**Finding a crystal with a chosen volume per atom among crystals of space group P3m1**

Out of 11 crystals of space group P3m1, I looked for one with a volume per atom of 15.015 Å³, within 0.200 Å³. Each candidate was calculated in turn using PBEsol in VASP.

The following table lists the known mean atomic mass of each candidate.

| candidate | mean atomic mass (u) |
|---|---|
| LuYAl2O6 | 41.4 |
| In4Ni3Cu3Ag2 | 86.8 |
| Fe2NCl | 40.3 |
| Al4SbAsN2 | 41.6 |
| AlWPC | 63.5 |
| BeCd3TeSe3 | 88.8 |
| La3AlO6 | 54.0 |
| YAlInN3 | 45.5 |
| In3BN4 | 51.4 |
| Hf2CoCuSn2 | 119.5 |
| Hf3V3C4 | 73.6 |

Among crystals of space group P3m1, previous results show that the volume per atom is mostly larger where the mean atomic mass is higher, so the choice was guided by the mean atomic mass.

1. For the first candidate, Hf3V3C4, the volume per atom is 12.512 Å³.
2. As this is too low, a crystal with a higher mean atomic mass was needed, and BeCd3TeSe3, at 88.8 u, gives 26.672 Å³.
3. The value is above the target, so the next candidate has a lower mean atomic mass. This is In4Ni3Cu3Ag2 (86.8 u), which gives 15.071 Å³.

This is close enough to 15.015 Å³ to meet the tolerance, so this crystal is the one that was wanted.